Calculations with r2SCAN in VASP 6.6.1 are used to find the thickness of a film with (10-10) faces at which the density of states near the Fermi level of Hf (hcp) comes to 1.104 states/eV per atom, to within 0.010 states/eV per atom. Structural relaxation had been performed separately, with PBEsol, before the values reported here were computed. Calculations are available only at 5.5, 8.2, 11 and 13.7 Å.

At 8.2 Å, the starting point, the calculation gives 1.267 states/eV per atom. Since the result exceeds the target and the direction of the dependence is not yet known, a further run follows at 5.5 Å. The result there is 1.401 states/eV per atom. The change went in the wrong direction, so the search turns to the opposite side. At 11 Å the value is 1.231 states/eV per atom. The change was in the right direction, though insufficient. Continuing further, a run at 13.7 Å gives 1.104 states/eV per atom. The run at 13.7 Å, giving 1.104 states/eV per atom, satisfies the target. The search is complete after four runs.